The task: find one of 11 crystals of space group C2 whose band gap is 3.791 eV, within 0.200 eV. We calculate candidates one by one with PBE in GPAW. The geometries are those relaxed with r2SCAN, not with the method used for the values.

The mean atomic mass needs no new calculation. The table shows it for each candidate.

| candidate | mean atomic mass (u) |
|---|---|
| ZrTi3Si4Ge4 | 53.1 |
| Nb2Pb3O8 | 72.0 |
| Si2GeSnO8 | 31.3 |
| TiSn2O6 | 42.4 |
| Zr2Hf3Ti2Si5 | 79.5 |
| SiGeO4 | 27.5 |
| V2Pb3O8 | 65.5 |
| LaLuSi2O7 | 43.8 |
| SiGe3O8 | 31.2 |
| LuYSi2O7 | 39.3 |
| Ta2Pb3O8 | 85.5 |

We draw on earlier results for crystals of space group C2. In these, a higher mean atomic mass mostly means a smaller band gap. That steers the choice.

We start with Nb2Pb3O8. The result is 3.042 eV. The value falls short. We choose V2Pb3O8, whose mean atomic mass of 65.5 u is lower. The calculation yields 2.791 eV. Here the guide does not hold. V2Pb3O8 moves away from the target, so the mean atomic mass is not the whole story. We go on. We need a higher value, so we move to a lower mean atomic mass. ZrTi3Si4Ge4 has 53.1 u and gives 0.000 eV. Against expectation, ZrTi3Si4Ge4 takes us further from the target. Other factors besides the mean atomic mass matter. We keep searching. We need a higher value, so we move to a lower mean atomic mass. SiGeO4 has 27.5 u and gives 4.420 eV. The last two results give a linear estimate: a mean atomic mass of about 31.1 u. We take SiGe3O8, at 31.2 u, as the nearest remaining candidate. It gives 3.904 eV. That matches the target of 3.791 eV, and we stop here after five runs.